The task: find one of 14 crystals of space group C2/m that contain fluorine whose mean nearest-neighbour distance is 1.46 Å, within 0.02 Å. We calculate candidates one by one with SevenNet-0 in SevenNet 0.13.0. Each candidate comes with a known mean atomic mass, listed below.

| candidate | mean atomic mass (u) |
|---|---|
| Bi4N3F3 | 93.49 |
| InBiOF5 | 54.35 |
| Pb2OF5 | 65.67 |
| As4N3F3 | 39.87 |
| NaAgH2F4 | 26.11 |
| Li2Cu3F6 | 28.96 |
| InAsOF5 | 37.59 |
| Sn2OF5 | 43.55 |
| K2AuF4 | 50.17 |
| AlGaFe2F10 | 28.46 |
| Ti4Pb2O9F2 | 46.34 |
| InSbOF5 | 43.45 |
| Li2Ag3F6 | 41.04 |
| Ge2OF5 | 32.03 |

Earlier data on crystals of space group C2/m that contain fluorine show a trend. Those with a higher mean atomic mass mostly also have a larger mean nearest-neighbour distance. We let this trend guide the search.

The first candidate is AlGaFe2F10. Its mean nearest-neighbour distance comes out as 1.87 Å.

We need a lower value, so we move to a lower mean atomic mass. NaAgH2F4 has 26.11 u and gives 1.45 Å.

This crystal meets the target. No further calculation is needed.